## Share of Hg replaced by Cd as a control on the lattice parameter a of HgTe (zinc blende)

This search targets a lattice parameter a of 6.503 Å, within 0.002 Å, for HgTe (zinc blende). The variable is the share of Hg replaced by Cd, and PBE+D3 calculations in GPAW supply each value. Runs are available at 0, 25, 50, 75 and 100 % and at no other settings.

The search starts at 0 %, where the result is 6.544 Å. With the first run at the edge of the range and its value too high, every remaining candidate lies on one side. The search turns to 25 % and obtains 6.535 Å. A further step in the same direction, to 75 %, follows and gives 6.513 Å. From the last two runs, a linear estimate gives about 98 %. The nearest setting we can use is 100 %, which yields 6.503 Å. This is within the tolerance of the target value, so the search ends.